This page follows a search among 12 crystals that contain caesium for a volume per atom of 14.0 Å³, within 0.5 Å³. Each candidate gets its own PBE+U calculation in VASP 6.6.1.

The table lists the mean atomic mass of each candidate, which is already known.

| candidate | structure | mean atomic mass (u) |
|---|---|---|
| Cs2CaV2O7 | I4/mmm | 43.3 |
| CsLi3Gd2Te5 | Cmcm | 100.6 |
| Cs2CoAuF6 | R-3m | 63.6 |
| CsFeCuF6 | C2/c | 40.7 |
| CsVCuO4 | P31c | 44.5 |
| CsCrAgO3 | C2/c | 56.8 |
| CsFeNiF5 | Imma | 42.8 |
| Cs4NiO3 | P-1 | 79.8 |
| Cs2RbMn2F7 | I4/mmm | 49.5 |
| CsKNi2F6 | P4/mmm | 40.3 |
| CsV3SbO9 | Pmn2_1 | 39.4 |
| Cs2RbFe2F9 | P6_3/mmc | 45.3 |

Earlier results for crystals that contain caesium show that those with a higher mean atomic mass mostly have a larger volume per atom. We use this to guide the choice.

1. We start with Cs2RbMn2F7, which gives 18.7 Å³.
2. We need a lower result, so we take CsV3SbO9, with a lower mean atomic mass of 39.4 u. The calculation gives 13.6 Å³.

This crystal meets the target of 14.0 Å³, so the search ends after two runs.